Using MACE-MPA-0+D3(BJ) in MACE 0.3.16, we go through 11 crystals of space group I-4 one at a time, looking for a Young's modulus of 274.5 GPa within 7.0 GPa.

We start from known values. Earlier calculations give the following volumes per atom:

| candidate | volume per atom (Å³) |
|---|---|
| ZrSiGePbO8 | 10.8 |
| CsLaAu4O8 | 15.2 |
| NaLiIn2Se4 | 27.8 |
| Cd2SiGeN4 | 12.5 |
| BaSrZrTiO6 | 13.5 |
| SiGeO4 | 15.4 |
| Al2CuAgSe4 | 22.8 |
| LuTaSi2O8 | 9.8 |
| HfTiGe2O8 | 10.0 |
| SnCO4 | 12.8 |
| SiGeSn2O8 | 10.2 |

Among crystals of space group I-4, a larger volume per atom mostly goes with a lower Young's modulus, according to earlier results. That helps us pick the next candidate. We begin with SiGeO4, which gives 53.8 GPa. The value is too low. Going to a smaller volume per atom, the next candidate is LuTaSi2O8 at 9.8 Å³, giving 278.8 GPa. This crystal meets the target, and we stop after two runs.